I looked for one of 15 crystals of space group P2/m that contain oxygen with a shear modulus of 150.23 GPa within 3.00 GPa, calculating the candidates one by one with PBE in the unnamed plane-wave code.

For each candidate, the mean nearest-neighbour distance is known from earlier work, and I've listed it below.

| candidate | mean nearest-neighbour distance (Å) |
|---|---|
| NbW3O8 | 1.99 |
| Hf3GeO8 | 2.02 |
| TaW3O8 | 1.99 |
| SiGeSn2O8 | 1.90 |
| Mg3HgO4 | 2.18 |
| Mg3CuO4 | 2.11 |
| TiSi3O8 | 1.81 |
| Mg3CdO4 | 2.17 |
| Mg3ZnO4 | 2.13 |
| SiGe2SnO8 | 1.88 |
| Si3SnO8 | 1.83 |
| ZrSi3O8 | 1.84 |
| NaLaZrTiO6 | 2.11 |
| HfSi3O8 | 1.83 |
| KLaZrTiO6 | 2.13 |

I chose candidates with one trend in mind: in earlier results for crystals of space group P2/m that contain oxygen, those with a larger mean nearest-neighbour distance tend to have a lower shear modulus. For Mg3CdO4, the first candidate, the shear modulus came out as 82.86 GPa. With the result too low, I turned to SiGeSn2O8, which has a smaller mean nearest-neighbour distance (1.90 Å), and obtained 108.93 GPa. Being below the target, this pointed towards a smaller mean nearest-neighbour distance, so I took TiSi3O8 next, with a mean nearest-neighbour distance of 1.81 Å, and got 169.03 GPa. Drawing a straight line through the two latest results gives about 1.84 Å for the mean nearest-neighbour distance. ZrSi3O8, at 1.84 Å, is the nearest of the remaining crystals, and its result was 152.32 GPa. This crystal fits the target, so no further candidates needed checking.